Selecting from films that contain zirconium by density of states near the Fermi level

We seek, among 11 films that contain zirconium, a crystal with a density of states near the Fermi level of 1.2 states/eV per atom. A deviation of 0.1 states/eV per atom is accepted. Each candidate is calculated separately with PBEsol, using VASP.

Earlier calculations give the mean nearest-neighbour distance for every candidate. The following table lists them.

| candidate | crystal structure | film | mean nearest-neighbour distance (Å) |
|---|---|---|---|
| ZrVNi4(100) | C2/m | 7.8 Å | 2.4554 |
| Zr2InCo2(100) | P4/mbm | 7.1 Å | 2.5653 |
| Zr2TaC2N(001) | I4/mmm | 6.8 Å | 2.1892 |
| Zr3PN2(10-10) | – | 8 Å, P at the surface | 2.3153 |
| Zr2HfN3(001) | Immm | 14.4 Å | 2.2061 |
| Zr2HfTiN2(010) | Amm2 | 7.6 Å | 2.1475 |
| ZrWC2(11-20) | P-6m2 | 7.6 Å | 2.1114 |
| Zr4ZnPt(100) | – | 11 Å, Zr at the surface | 2.7759 |
| Zr3CN2(001) | I4/mmm | 20.8 Å | 2.2636 |
| ZrTiCN(110) | P4/mmm | 11.2 Å | 2.1495 |
| Sc2Zr3(11-20) | – | 8 Å, Sc at the surface | 3.0139 |

We draw on earlier results for films that contain zirconium. In these, a larger mean nearest-neighbour distance usually comes with a higher density of states near the Fermi level. The search is guided accordingly. First, Zr3PN2(10-10) is calculated. Its density of states near the Fermi level is 0.5 states/eV per atom. The result lies below the target. We therefore turn to a crystal with a larger mean nearest-neighbour distance: Zr4ZnPt(100), at 2.7759 Å. Its value is 1.2 states/eV per atom. With this result the target is met. The search ends here.